Among 8 crystals of space group Cmmm, we look for one whose net spin moment per atom comes to 1.1 μB, with a tolerance of 0.1 μB. We compute the net spin moment per atom candidate by candidate, using revPBE in FLEUR MaX-R8.1. We first relax all structures with PBE and then carry out the calculations on them. Each candidate's density of states near the Fermi level is known from earlier calculations. The values are as follows.

```
candidate  DOS within 0.2 eV of the Fermi level (states/eV per atom)
FeNiPdPt                                                        1.00
CoNiPt2                                                         1.25
CoNiCu2                                                         1.22
Fe2CoNi                                                         0.90
Fe3Co2Pd                                                        0.94
MnFe3Co2                                                        0.74
Fe3Co2Ni                                                        0.98
Fe3Co2Pt                                                        0.93
```

Earlier results show a trend for crystals of space group Cmmm. When their density of states near the Fermi level is higher, their net spin moment per atom is mostly smaller, so I let this guide the choice.

The search opens with Fe3Co2Ni, which gives 2.1 μB. Since the last value is too high, the next candidate is CoNiPt2, with a higher density of states near the Fermi level of 1.25 states/eV per atom. We obtain 0.9 μB. From a linear estimate based on the last two results, we expect the target near a density of states near the Fermi level of 1.21 states/eV per atom. The nearest remaining candidate is CoNiCu2, at 1.22 states/eV per atom, which yields 0.5 μB. For CoNiCu2, the result departs from the target, which the rule of thumb does not predict. Other factors besides the density of states near the Fermi level play a role, so we continue. With the result below the target, we turn to a lower density of states near the Fermi level. The candidate FeNiPdPt has a density of states near the Fermi level of 1.00 states/eV per atom and gives 1.1 μB. The result falls within the tolerance, so this is the crystal the search is after.